Adjusting the band gap of AlInAsP (Pmm2) by varying the biaxial strain in the (001) plane

In this example we ask at which biaxial strain in the (001) plane the band gap of AlInAsP (Pmm2) reaches 0.805 eV, within 0.010 eV. We answer the question with calculations using PBEsol in VASP. It should be kept in mind that runs are possible at -3, -2, -1 and 0 % and at no other settings.

The first run, at 0 %, gives 1.028 eV. Since the first run sat at the edge of the available settings and its value was too high, the remaining settings all lie on one side. Of these, −2 % is tried next and gives 0.903 eV. If we draw a straight line through the last two runs, it meets the target at roughly −3.6 %. We therefore take the nearest available setting, −3 %, and obtain 0.809 eV. The result meets the target of 0.805 eV within the tolerance, and no further runs are needed.